Calculations with PBE in VASP are made one candidate at a time, to find which of 13 crystals that contain copper has a product of resistivity and mean free path of 9.8 ×10⁻¹⁶ Ω m², within 0.1 ×10⁻¹⁶ Ω m². Earlier calculations already give the volume per atom of each candidate, as the table shows.

\begin{tabular}{lr}
\hline
candidate & volume per atom (Å³) \\
\hline
Cu2SnBi (P-6m2) & 20.771 \\
CuAu3 (Cu3Au type) & 16.548 \\
CuAuSnSb (P3m1) & 21.832 \\
CoCuPt (I4mm) & 13.040 \\
Al4CuRu (I422) & 15.472 \\
TiCoCuRu (P4mm) & 13.091 \\
NbAlNiCu (P4mm) & 13.668 \\
YCu (CsCl type) & 21.116 \\
Ga2Cu2Pt (R3m) & 14.575 \\
Zn2CuAu (Heusler) & 14.745 \\
Co2Cu2Ag (R3m) & 12.877 \\
Al2Cu (I4/mcm) & 14.927 \\
NiCuIr2 (P-6m2) & 13.318 \\
\hline
\end{tabular}

A useful pattern holds for crystals that contain copper in earlier results: a larger volume per atom mostly comes with a larger product of resistivity and mean free path. First up is Co2Cu2Ag, with a result of 7.5 ×10⁻¹⁶ Ω m². Below the target, then. Next in line is CuAu3, chosen for its larger volume per atom of 16.548 Å³, and it gives 10.4 ×10⁻¹⁶ Ω m². A straight line through the last two results puts the target at a volume per atom of about 15.788 Å³. Of the candidates left, Al4CuRu comes nearest (15.472 Å³), and it gives 9.8 ×10⁻¹⁶ Ω m². This is the crystal the search was looking for, found after three runs.